### Maximum zone-centre phonon frequency without LO shift of crystals of space group P6_3/mmc: locating a target value

Task: find, among 14 crystals of space group P6_3/mmc, a crystal whose maximum zone-centre phonon frequency without LO shift is 323 cm⁻¹ (tolerance 20 cm⁻¹). Method: PET-MAD-S 1.6+D3(BJ), program: UPET 0.3.1, one candidate per run. The table gives the mean nearest-neighbour distance of the candidates, taken from earlier calculations.

| candidate | mean nearest-neighbour distance (Å) |
|---|---|
| CsHgSb | 3.215 |
| ZnMoN2 | 2.119 |
| WS2 | 2.408 |
| Ti3Ga | 2.769 |
| WSe2 | 2.529 |
| InCuO2 | 1.913 |
| InSe | 2.642 |
| GaInO3 | 1.983 |
| NaHgSb | 3.005 |
| InTe | 2.816 |
| GaInTe3 | 2.830 |
| GaS | 2.327 |
| GaSe | 2.448 |
| ScN | 2.130 |

For crystals of space group P6_3/mmc, earlier results indicate that the maximum zone-centre phonon frequency without LO shift is mostly lower where the mean nearest-neighbour distance is larger. The choice of candidates follows this trend.

First candidate: GaInO3, with 681 cm⁻¹. To lower the result, InSe is taken next, with a larger mean nearest-neighbour distance of 2.642 Å. It gives 234 cm⁻¹. The linear estimate from the last two results is a mean nearest-neighbour distance of about 2.511 Å. The closest remaining candidate is WSe2, at 2.529 Å, which gives 313 cm⁻¹. The result is within the tolerance, so this is the crystal that was looked for.